## Finding the biaxial strain in the (0001) plane that gives Si6GePb2C7 (P3m1) its wanted mean nearest-neighbour distance

This search asks at which biaxial strain in the (0001) plane Si6GePb2C7 (P3m1) reaches a mean nearest-neighbour distance of 1.996 Å, within 0.001 Å. Tblite with GFN1-xTB supplies the values. Only the settings -3.6, -2.4, -1.2 and 0 % are available for a run, and the search stays within them.

At -3.6 %, the first calculation yields 1.992 Å.

The current result is too low. Since stretching a crystal usually moves its atoms apart, the next run moves to -2.4 %, which gives 1.996 Å. The result falls within the tolerance, which completes the search.